# Which of the crystals of four elements has the density we need

Goal: find, among 10 crystals of four elements, a crystal whose density is 9.0 g/cm³ give or take 0.2 g/cm³. Method: PET-OMat-S, code: UPET, one crystal per run.

For every candidate we already know the mean atomic mass. It is listed below.

```
candidate    structure  mean atomic mass (u)
Mg2TiMnO6       P4/mmm                    25
In2BSbP2          I4mm                    71
AlGaNiRu          P4mm                    64
Al2NiCu3O6        C2/m                    33
HfNiSiGe            Pm                    84
PtRuSiGe            Pm                    99
ZnCoSn2S4       P4/mmm                    61
HfVN2F2             Pm                    49
Cd2Pb2Te3Se       Pmmm                   138
LiLaSnP2          Pmmm                    65
```

To pick candidates we lean on earlier results for crystals of four elements: those with a higher mean atomic mass mostly have a higher density.

1. First up is AlGaNiRu, with a result of 8.2 g/cm³.
2. Since we fell short, we look for a higher mean atomic mass. HfNiSiGe, at 84 u, gives 8.9 g/cm³.

That meets the target of 9.0 g/cm³ within the tolerance, and the search stops here.